We have 13 crystals that contain selenium and want one with a band gap of 3.26 eV, allowing 0.10 eV. Calculations with HSE06 in the unnamed code are made for one candidate at a time. Each candidate's mean atomic mass is already available. The table below collects these values.

| candidate | mean atomic mass (u) |
|---|---|
| CaSe (NiAs type) | 59.5 |
| TiSe2 (CdI2 type) | 68.6 |
| K2Se (antifluorite) | 52.4 |
| MgHgSe2 (P-4m2) | 95.7 |
| Zn2SeS (P-4m2) | 60.4 |
| GeSe2 (I-42d) | 76.9 |
| KYSe2 (P4/mmm) | 71.5 |
| MgSe (zinc blende) | 51.6 |
| PbSe (CsCl type) | 143.1 |
| PbSe (rock salt) | 143.1 |
| SnSe2 (CdI2 type) | 92.2 |
| MgSe (F-43m) | 51.6 |
| PbSe (Cmcm) | 143.1 |

Earlier results for crystals that contain selenium show that those with a higher mean atomic mass mostly have a smaller band gap. We use this to guide the choice.

Our first candidate, GeSe2, has a band gap of 2.55 eV.

The result is below the target. We therefore try CaSe, with a lower mean atomic mass of 59.5 u, and obtain 3.20 eV.

This crystal meets the requirement, which completes the search.